### Search over biaxial strain in the (001) plane for a wanted mean nearest-neighbour distance of KI (CsCl type)

The mean nearest-neighbour distance of KI (CsCl type) is to reach 3.81 Å within 0.01 Å. The biaxial strain in the (001) plane needed is found by calculations with PBE in VASP. Calculations can be run at 0, +1, +2 and +3 % and at no other settings.

At +1 % the value is 3.79 Å. The result is too low, and stretching a crystal usually moves its atoms apart. The search therefore continues with +3 %, giving 3.83 Å. By a straight line through the last two runs, the target lies at about +2.0 %. Run at +2 %, the nearest available: 3.81 Å. That matches 3.81 Å within tolerance, and the search stops here, after three runs.